The target was a volume per atom of 14.818 Å³ for VPt3 (I4/mmm), within 0.009 Å³, reached by varying the strain along [110] under uniaxial stress. The calculations used PET-OMat-S in UPET. Runs were possible only at -3, -2, -1 and 0 %.

The search started at -3 %, which gave 14.743 Å³. The value so far was too low. Since stretching a crystal usually gives it more volume, the next run used -1 %, which gave 14.876 Å³.

A straight line through the two latest runs gave about -1.9 % for the target, so the next run was at -2 %, the closest available. It gave 14.814 Å³. This was within the tolerance, and the search for 14.818 Å³ ended after three runs.